This exercise looks for a formation energy of −0.27 eV/atom, within 0.04 eV/atom, among 13 crystals that contain gallium. Candidates are run one after the other with PET-OMat-S in UPET 0.3.1.

Known values of the mean nearest-neighbour distance from earlier calculations are given for all candidates in the table below.

\begin{tabular}{lrr}
\hline
candidate & structure & mean nearest-neighbour distance (Å) \\
\hline
Mn2GaRh & P4/mmm & 2.64 \\
ScGa3N4 & Pm & 1.98 \\
Ga3Re & P4\_2/mnm & 2.52 \\
ScGaN2 & P-4m2 & 2.03 \\
Sc3Al3Ga2Ru & P-62m & 2.68 \\
YScAlGaN4 & Pm & 1.99 \\
Y2Al5GaN8 & P4/mmm & 2.04 \\
Ga2In2AsP3 & R3m & 2.48 \\
Y2GaBBi4 & P3m1 & 2.75 \\
LuGa2Ni2 & I4/mmm & 2.50 \\
Al4GaCu5 & P4/mmm & 2.60 \\
Ga2In4As3P3 & Cm & 2.49 \\
YGaN2 & P3m1 & 2.05 \\
\hline
\end{tabular}

Within crystals that contain gallium, earlier results show that the formation energy is mostly higher when the mean nearest-neighbour distance is larger. Candidates are chosen with this in mind. The search begins with Y2GaBBi4, which gives 0.22 eV/atom. Since the value is above the target, the next choice is Ga2In2AsP3, whose mean nearest-neighbour distance is smaller at 2.48 Å. The result is −0.27 eV/atom. With this result the target of −0.27 eV/atom is met, and the search among the crystals is complete.